The lattice parameter c of VSi5C6 (P-4m2) depends on the pressure. We seek the setting that gives 13.16 Å, within 0.01 Å, using calculations with PBEsol in SIESTA. The admissible settings for a run are 0, 2.5, 5, 7.5 and 10 GPa. No other values can be treated.

At 0 GPa, the initial run gives 13.27 Å.

Because pressure usually shortens the lattice parameters, a result that is too high tells us on which side of the current setting to look. The next run uses 2.5 GPa and yields 13.22 Å.

A linear estimate from the last two results places the target near 5.5 GPa. We therefore run at 5 GPa, the nearest setting available, and obtain 13.17 Å.

The result is within the tolerance, so the target of 13.16 Å is met and no further runs are needed.

The table that follows records each of the preceding runs, listed in the order in which they were carried out.

| pressure (GPa) | c (Å) |
|---|---|
| 0 | 13.27 |
| 2.5 | 13.22 |
| 5 | 13.17 |